Among 9 crystals of space group Cc, which one has a band gap of 1.545 eV, within 0.100 eV? We calculate the band gap one candidate at a time with PBE0@PBE in GPAW. The starting point is a set of structures relaxed with PBEsol, a different method from the one behind these results.

Here is the mean atomic mass for each candidate, known before we start:

| candidate | mean atomic mass (u) |
|---|---|
| SiGeN2O | 29 |
| In3AsP2 | 80 |
| Na4GeO3 | 27 |
| AlGaInN3 | 42 |
| Si2CSO | 23 |
| ZnSiS3 | 38 |
| SrGa2O4 | 42 |
| Si2GeN4 | 26 |
| Ga3P2N | 48 |

So, going by earlier results for crystals of space group Cc, a higher mean atomic mass mostly means a smaller band gap, and that is how the candidate is chosen.

We start with SiGeN2O, and its band gap comes out as 6.158 eV. The value lies above the target. A crystal with a higher mean atomic mass should help, so In3AsP2 (80 u) is next, giving 1.603 eV. With that result, close to 1.545 eV, this crystal is the one the search was looking for.